The goal is a density of 10.46 g/cm³ for TaNbVN3 (P3m1), within 0.01 g/cm³. We look for the strain along [0001] under uniaxial stress that gives it. The runs use LDA in VASP. Nothing between the listed points is computed. The available settings are -1.5, 0, +1.5 and +3 %.

The search begins at 0 %, which gives 10.37 g/cm³. The value came out too low. What we know is that stretching a crystal usually lowers its density. So -1.5 % is the sensible next step. It gives 10.46 g/cm³. That is close enough to the target. The search took two runs.